### The band gap of PtSe2 (single layer) and the share of Se replaced by S needed to reach a given value

We now ask at which share of Se replaced by S the band gap of PtSe2 (single layer) reaches 1.49 eV, to within 0.01 eV, and we answer this with calculations using PBE in FLEUR. The calculations, however, can be carried out only at 33.3, 66.7, 83.3 and 100 %, so any answer has to come from among these settings.

The search opens with a run at 66.7 %, which gives 1.61 eV.

The value is above the target, but from one run alone we cannot tell in which direction to go. A second run at 33.3 % gives 1.49 eV. The result therefore lies close enough to the target of 1.49 eV, and we stop after two runs.